# A target density among crystals of three elements

Among 11 crystals of three elements, I look for one with a density of 5.6 g/cm³, allowing 0.3 g/cm³ either way. Each candidate is calculated separately with WC in SIESTA. For every candidate I already know the mean atomic mass, as the following table shows.

```
candidate  structure  mean atomic mass (u)
ScInN2           R3m                  46.9
Ti3GeO8         P3m1                  28.7
Ta2NbGe3       P-3m1                 112.1
ZnIn2O4       spinel                  51.3
SiSnC2         P-4m2                  42.7
LaIO          P4/nmm                  93.9
InAuO         P4/mmm                 109.3
KInS2         I4/mcm                  54.5
B2SbAs          P3m1                  54.6
CoAuSn8         C222                 120.6
HfTiO4        P2_1/c                  48.4
```

Earlier results for crystals of three elements show that those with a higher mean atomic mass mostly have a higher density. I use this to guide my choice.

I begin the search with HfTiO4 and obtain a density of 7.1 g/cm³.

The result lies above the target. Next I take Ti3GeO8, with a lower mean atomic mass of 28.7 u, and obtain 2.0 g/cm³.

If I draw a straight line through the last two results, the target falls at a mean atomic mass of about 42.6 u. The closest remaining candidate is SiSnC2, at 42.7 u, and it yields 5.4 g/cm³.

That matches the target of 5.6 g/cm³, and I stop after three runs.